The question is which of 14 crystals of space group P3m1 has a shear modulus of 87.4 GPa, within 4.0 GPa. The shear modulus is calculated for one candidate at a time, with MACE-MPA-0 in MACE.

The following table lists the mean nearest-neighbour distance of the candidates. Each value is taken from earlier calculations.

```
candidate      mean nearest-neighbour distance (Å)
FeCo2Ni                                      2.488
Mg8Hg4TeSe4S7                                2.547
Al3P2N                                       2.147
MgZn7S8                                      2.364
HfTa4NbC2N4                                  2.228
CdHg2Te3                                     2.879
Si4Ge2PbC3                                   2.146
Al2InN3                                      1.929
Al2GaN3                                      1.911
Ti2MnCN2                                     2.060
Al5BSb6                                      2.585
NiCuIr                                       2.538
AlIn2Sb3                                     2.768
NiCuSn2                                      2.592
```

Earlier results for crystals of space group P3m1 help here. In them, mean nearest-neighbour distance and shear modulus mostly move in opposite directions. The choice of candidate follows from this.

We start with Al3P2N. The calculation gives 39.3 GPa.

This is below the target. A smaller mean nearest-neighbour distance should help. Al2GaN3 has a mean nearest-neighbour distance of 1.911 Å, and its result is 108.9 GPa.

The last two results define a straight line. That line reaches the target at a mean nearest-neighbour distance of about 1.984 Å. Of the candidates left, Al2InN3 is nearest (1.929 Å). It yields 87.0 GPa.

The value meets the target of 87.4 GPa. The search ends with this crystal.